In this section I try to find which of 12 crystals of two elements has a mean nearest-neighbour distance of 1.174 Å to within 0.030 Å, calculating the mean nearest-neighbour distance of one candidate after another with r2SCAN+rVV10 in the unnamed code.

The mean atomic mass of every candidate is already known and is listed in the table below.

| candidate | mean atomic mass (u) |
|---|---|
| CO2 (P4_2/mnm) | 14.67 |
| Sc2O3 (C2/m) | 27.58 |
| Cu3Ge (P6_3/mmc) | 65.82 |
| Ge3Sn (P3m1) | 84.15 |
| AlRh (CsCl type) | 64.95 |
| Nb3Al (Pm-3n) | 76.43 |
| TaC (rock salt) | 96.48 |
| MgB2 (P6/mmm) | 15.31 |
| MoO3 (P4/ncc) | 35.99 |
| GaN (wurtzite) | 41.87 |
| Si3N4 (P6_3/m) | 20.04 |
| MnCl3 (P3_212) | 40.32 |

For crystals of two elements, earlier results indicate that a higher mean atomic mass usually goes together with a larger mean nearest-neighbour distance. This helped in deciding which candidate to try. The first calculation was done for MoO3, and the result is 1.796 Å. Because the last result is too high, CO2 was taken next, as its mean atomic mass of 14.67 u is lower, and the calculation gives 1.161 Å. This is close enough to the target of 1.174 Å, so this crystal is the one that was sought, found after two runs.